## Tuning the lattice parameter c of Sb2Te2S (R3m) through the pressure

I wanted to find the pressure at which Sb2Te2S (R3m) has a lattice parameter c of 28.260 Å (tolerance 0.060 Å), so I ran VASP with PBE+D3(BJ) at several settings. Of all the settings, only 0, 1.5, 3 and 6 GPa are open to me for runs.

The first calculation was at 6 GPa. It came out at 27.517 Å.
The value so far was too low. Since pressure usually shortens the lattice parameters, I knew which side to go to, and the next run at 3 GPa gave 27.929 Å.
From a linear estimate based on the last two results, the target should lie near 0.6 GPa. I ran the closest available setting, 0 GPa, and got 28.681 Å.
A straight line through the last two runs reaches the target at about 1.7 GPa. The nearest setting I could use was 1.5 GPa, and it gave 28.231 Å.
This meets the target of 28.260 Å within the tolerance, and I ended the search after four runs.